We want the volume per atom of HfCo2PdSi4 (Pm) to come to 13.82 Å³, give or take 0.01 Å³, by changing the biaxial strain in the (010) plane. Each run is a calculation with PBE in VASP. Only the following settings are available for runs: -2.25, -1.5, -0.75 and 0 %.

We begin at 0 % and obtain 13.91 Å³.

Because stretching a crystal usually gives it more volume, a result that is too high points toward -0.75 %. Running at -0.75 %, we obtain 13.84 Å³.

Still short of the target, we go on in the same direction to -1.5 %, which yields 13.79 Å³.

We are left with two neighbouring settings, -1.5 % and -0.75 %, whose results bracket the target of 13.82 Å³ without either falling within the tolerance. The closer result belongs to -0.75 %: 13.84 Å³. A straight line through both results meets the target at about -1.05 %.